**Target uniaxial stress of Mg2CuGeO4 (Cm): scan over strain along [001] under uniaxial stress**

We searched for the strain along [001] under uniaxial stress that brought the uniaxial stress of Mg2CuGeO4 (Cm) to 0.8 GPa, within 0.2 GPa, using rev-vdW-DF2 calculations in VASP 6.6.1. Runs could be carried out only at -1.5, -0.75, +0.75 and +1.5 %.

The first run, at -1.5 %, gave -1.7 GPa.

The value at that point was too low. Since more stretching needs more tensile stress, the next run used -0.75 %, which gave -0.8 GPa.

Drawing a straight line through the last two results gave about +0.58 % for the target. The run at +0.75 %, the nearest possible setting, gave 0.7 GPa.

This was close enough to the target, and we stopped the search at that point.

The table below lists all runs described above, in the order in which they were made.

```
strain (%)  uniaxial stress (GPa)
-1.5                         -1.7
-0.75                        -0.8
0.75                          0.7
```